### Matching a target ionisation energy within films with (100) faces

The task is to find, among 9 films with (100) faces, one with an ionisation energy of 6.148 eV to within 0.080 eV. I run r2SCAN+D3(BJ) in the unnamed plane-wave code for one candidate after another.

For each candidate, the band gap from earlier calculations is:

```
candidate        crystal structure    film  band gap (eV)
SiC(100)                      C2/m  19.9 Å           0.69
BaBiClO2(100)                 Cmcm  11.6 Å           2.29
Zn2GeSnAs4(100)                I-4   8.6 Å           0.29
BaCdPF(100)                 P4/nmm  10.9 Å           1.21
ZrSO(100)                   P4/nmm  14.4 Å           1.63
MgZnHgTe3(100)                Imm2  11.2 Å           1.57
ScZrTaO6(100)               P4_2nm   9.6 Å           4.08
ZnO(100)                  P4_2/mnm   8.3 Å           1.54
Zn4CdTe4Se(100)               Imm2   8.6 Å           2.20
```

In earlier results for films with (100) faces, the ionisation energy was mostly higher when the band gap was larger. This guides the search.

The first candidate is BaCdPF(100), with an ionisation energy of 3.736 eV. That is too low, so I take a crystal with a larger band gap next: ScZrTaO6(100), whose band gap is 4.08 eV. It gives 8.024 eV. Above the target. A crystal with a smaller band gap comes next, BaBiClO2(100) with 2.29 eV, giving 6.226 eV. With this crystal the search is complete after three runs.